The task is to find the pressure at which Ca2TiSnO6 (P4/mmm) has a change in volume per atom of −5.95 %, within 0.20 %. The calculations are carried out with rigid-ion Morse in LAMMPS. The set of available settings is limited to 3, 6, 9 and 12 GPa.

A first run at 9 GPa yields −4.70 %. The result is above the target. To find which way to go, we make a second run at 6 GPa, which gives −3.27 %.

A straight line through the last two runs reaches the target at about 11.6 GPa. The nearest available setting is 12 GPa, which gives −6.02 %. The target of −5.95 % is met within the tolerance, and the search ends here.